The question here is which pressure sets the minimum direct gap of Ga2O3 (R-3c) to 2.698 eV, within 0.020 eV, and we answer it with PBE+D3(BJ) calculations in SIESTA 5.4.2. The available settings are 0, 1.5, 3 and 6 GPa, and no others.

At 0 GPa, the first run yields 2.542 eV.

A first result below the target at the outermost setting leaves only one direction open. The search therefore turns to 1.5 GPa and finds 2.621 eV.

A straight line through the last two runs reaches the target at about 3.0 GPa. The nearest available setting is 3 GPa, and it gives 2.695 eV.

This lies within the tolerance of the target, so the search ends.